### Searching crystals of three elements for a given elastic constant C33

Which of 10 crystals of three elements has an elastic constant C33 of 476 GPa, within 20 GPa? To answer this, the candidates are calculated one at a time with SevenNet-l3i5 in SevenNet 0.13.0. Earlier calculations give the mean nearest-neighbour distance for every candidate. They are listed below.

\begin{tabular}{lrr}
\hline
candidate & structure & mean nearest-neighbour distance (Å) \\
\hline
Fe2Ag3Pd3 & P4mm & 2.6855 \\
ScBN2 & R3m & 1.6931 \\
VWN & R3m & 2.0574 \\
KBiO2 & R-3m & 2.5469 \\
CdGe2Te3 & P-3m1 & 3.0140 \\
LaZn2B & P6\_222 & 2.3646 \\
ZrSi4C5 & I-4 & 1.9160 \\
LiSmO2 & P6\_3/mmc & 1.9527 \\
In2SbAs & P3m1 & 2.7285 \\
VMoN2 & P3m1 & 2.1057 \\
\hline
\end{tabular}

Among crystals of three elements, the mean nearest-neighbour distance and the elastic constant C33 mostly move in opposite directions. So a larger mean nearest-neighbour distance points to a lower elastic constant C33. This guides the next choice.

The search starts with VMoN2. It gives 691 GPa. This lies above the target. A crystal with a larger mean nearest-neighbour distance is tried next: KBiO2, at 2.5469 Å. The result is 91 GPa. A straight line through the last two results puts the target at a mean nearest-neighbour distance of about 2.2638 Å. Of the candidates left, LaZn2B comes nearest, at 2.3646 Å. It gives 103 GPa. No crystal met the target. The search rule and the computed values together suggest a mean nearest-neighbour distance of 2.1057 Å to 2.3646 Å. Every untried candidate lies outside this range. In total, three runs were made. The closest result was 691 GPa, obtained for VMoN2.